Share of Pt replaced by Au and the volume per atom of Pt (fcc)

Calculations with r2SCAN in VASP 6.6.1 show at which share of Pt replaced by Au the volume per atom of Pt (fcc) comes to 15.310 Å³, within 0.100 Å³. Only the settings 0, 12.5, 50, 75 and 100 % are available for runs.

A first run at 100 % gives 17.575 Å³. The search started from an extreme setting. That run gave a value that was too high. All remaining settings therefore lie on one side. The next choice was 50 %, which gave 16.371 Å³. The direction was right, the step too short. A run at 0 % goes further and gives 15.330 Å³. The result lies within the tolerance. No further runs are needed.